Question: which pressure gives CaIrS2O (Cmcm) a mean nearest-neighbour distance of 2.2552 Å, within 0.0020 Å? It is answered by runs with PBE in VASP. Runs can be done only at 0, 2.5, 5, 7.5 and 10 GPa.

A first calculation at 0 GPa yields 2.2763 Å. The value so far is too high. Since pressure usually brings the atoms closer together, the next setting is 2.5 GPa, which gives 2.2652 Å.

Drawing a straight line through the last two results puts the target at about 4.8 GPa, so 5 GPa is run next and gives 2.2551 Å. This is within the tolerance, so the search ends here.

The table below collects every run from the steps above, in the order they were carried out.

| pressure (GPa) | mean nearest-neighbour distance (Å) |
|---|---|
| 0 | 2.2763 |
| 2.5 | 2.2652 |
| 5 | 2.2551 |